Which of 9 crystals of the CsCl type has a Debye temperature of 532.5 K, within 10.0 K? The Debye temperature is calculated for one candidate at a time with MACE-MPA-0 in MACE.

The mean nearest-neighbour distance of each candidate is known from earlier calculations and is listed below.

| candidate | mean nearest-neighbour distance (Å) |
|---|---|
| RuSi | 2.5400 |
| HfRu | 2.8095 |
| GaCo | 2.4957 |
| TaW | 2.8103 |
| ZrRu | 2.8384 |
| TiRu | 2.6646 |
| HfCo | 2.7263 |
| TaNb | 2.8735 |
| LuAg | 3.0901 |

For crystals of the CsCl type, previous results indicate that the Debye temperature is mostly lower where the mean nearest-neighbour distance is larger. The choice of candidates is guided accordingly.

Calculation begins with ZrRu, which gives 365.8 K. Since the value falls short of the target, the next candidate has a smaller mean nearest-neighbour distance. This is TiRu (2.6646 Å), which yields 472.3 K. A linear estimate places the target at a mean nearest-neighbour distance of about 2.5664 Å. The closest remaining choice, RuSi with 2.5400 Å, returns 536.9 K. This candidate satisfies the target within the tolerance, which completes the search after three runs.